Among 9 crystals of space group Pm that contain carbon, we seek a crystal whose formation energy equals 0.6895 eV/atom to within 0.0600 eV/atom. Candidates are calculated one after the other with PET-OMat-S, using UPET 0.3.1. The following table lists the candidates together with their mean nearest-neighbour distance, taken from earlier calculations.

| candidate | mean nearest-neighbour distance (Å) |
|---|---|
| Nb3Si5Ge4C4 | 2.144 |
| Zr4Nb2C3N3 | 2.263 |
| Si3Ge2SnC2 | 2.089 |
| HfMoCN | 2.099 |
| Si3Sn2C3 | 1.943 |
| HfSi5Ge3C3 | 2.066 |
| ZrHf2CN2 | 2.280 |
| Ta5Nb2WC6 | 2.190 |
| Ti3CrCN3 | 2.075 |

Within crystals of space group Pm that contain carbon, those with a larger mean nearest-neighbour distance have in earlier results mostly shown a lower formation energy. The next candidate is chosen with this in mind. Starting with Ti3CrCN3, one obtains -1.0189 eV/atom. The result falls short of the target. The next candidate is therefore Si3Sn2C3, whose mean nearest-neighbour distance is smaller at 1.943 Å. Its result is 0.6858 eV/atom. Since this crystal matches the target of 0.6895 eV/atom, the search concludes with it.